I look for a density of 4.2 g/cm³, within 0.1 g/cm³, among 11 crystals that contain lithium. The calculations are done with LDA in VASP, one crystal at a time. The table below lists the mean atomic mass of each candidate, which is already known.

```
candidate   structure  mean atomic mass (u)
Li5AlTeN2      P4/mmm                  24.1
Li3Au           Fm-3m                  54.4
Li5MoAs2N      P4/mmm                  32.7
LiCl           I4/mmm                  21.2
LiAsI4           C2/m                  98.2
NaLi5Cl6         C2/m                  22.5
Na3LiS4         P-3m1                  25.5
LiTiS2          P-3m1                  29.7
CsLiNb2S6         R32                  51.8
NaLiZn3Te4      P-43m                  81.8
LiY3TeSeS3        P-6                  64.0
```

Earlier results for crystals that contain lithium show that those with a higher mean atomic mass mostly have a higher density. I use this to guide my choice.

I start with Li5AlTeN2, whose density comes out at 2.8 g/cm³.

The result is too low. The next candidate should have a higher mean atomic mass, so I take CsLiNb2S6, with 51.8 u, and obtain 4.1 g/cm³.

That meets the target 4.2 g/cm³ within the tolerance, so the search ends with this crystal.